Which of 14 crystals of four elements has a formation energy of -0.344 eV/atom, within 0.060 eV/atom? The formation energy is calculated with PBEsol in VASP, one candidate at a time.

The table below lists the volume per atom of each candidate, taken from earlier calculations.

| candidate | volume per atom (Å³) |
|---|---|
| LaYTi2O6 (P4/mmm) | 11.6 |
| Na2CoGeO4 (P-3m1) | 12.4 |
| CoPtRu6Si8 (Pm) | 13.2 |
| In4CdAs4S (R3m) | 27.6 |
| AlGa4InAs6 (Cm) | 23.6 |
| Ta2CrCN2 (Imm2) | 10.1 |
| ZrHfCN (P2_1/m) | 12.0 |
| MgAg2SnTe4 (Aem2) | 32.7 |
| ZrNb3C2N2 (P-3m1) | 11.0 |
| Al3In3Sb5P (Pm) | 30.1 |
| Hg3PIO4 (P2_13) | 17.3 |
| LiInSn2O6 (R3) | 12.0 |
| YSc3In4N8 (P3m1) | 15.2 |
| ZrNi2PdSi4 (Pm) | 14.0 |

Earlier data on crystals of four elements show a tendency that helps here. Those with a larger volume per atom mostly also have a higher formation energy, and the next candidate is chosen accordingly.

For LiInSn2O6, the first candidate, the calculated formation energy is -1.790 eV/atom. The result falls short, and the next choice is In4CdAs4S, whose volume per atom of 27.6 Å³ is larger. It yields -0.268 eV/atom. Because this is too high, we try AlGa4InAs6, which has a smaller volume per atom (23.6 Å³), and obtain -0.306 eV/atom. That is within the tolerance of the target, and this crystal is the one we wanted.